At which pressure does the mean nearest-neighbour distance of HfMoO5 (C2) reach 1.871 Å, within 0.001 Å? This is answered with PBEsol calculations in VASP. The available settings are limited to 0, 2, 4 and 8 GPa.

First run, at 8 GPa: 1.866 Å. Pressure usually brings the atoms closer together. With the value too low, the next run uses 2 GPa and gives 1.873 Å.

A straight line through the last two runs reaches the target at about 3.7 GPa. The nearest available setting, 4 GPa, gives 1.871 Å. The result lies within tolerance. Total: three runs.

The following table lists each of the runs above in the order in which they were carried out.

| pressure (GPa) | mean nearest-neighbour distance (Å) |
|---|---|
| 8 | 1.866 |
| 2 | 1.873 |
| 4 | 1.871 |